The aim is to locate the biaxial strain in the (010) plane for which FeP (Pnma) has a density of 6.370 g/cm³, accurate to 0.010 g/cm³, and VASP calculations at the PBEsol level serve this purpose. Because runs can be performed only at 0, +1, +2 and +3 %, the discussion that follows is confined to these settings.

The first run, at 0 %, gives 6.575 g/cm³. The result so far was too high, and since stretching a crystal usually lowers its density, the next run used +2 %, which gave 6.436 g/cm³.

The last two results, joined by a straight line, point to a setting of about +2.9 %. The nearest one, +3 %, gives 6.364 g/cm³. The result is therefore close enough to the target, and the search concluded after three runs.